The question was at which share of Al replaced by Sc the lattice parameter a of AlN (zinc blende) would be 4.64 Å, with a tolerance of 0.02 Å. It was answered by runs with PBE in VASP. Only the settings 0, 25, 50, 75 and 100 % were open to calculation.

At 100 %, the starting point, the result was 4.89 Å.

The value from the first run was too high, and that run had already used a setting at the limit of the range. This left settings on one side only. The run with 50 % gave 4.65 Å. This met the tolerance, and the search stopped after two runs.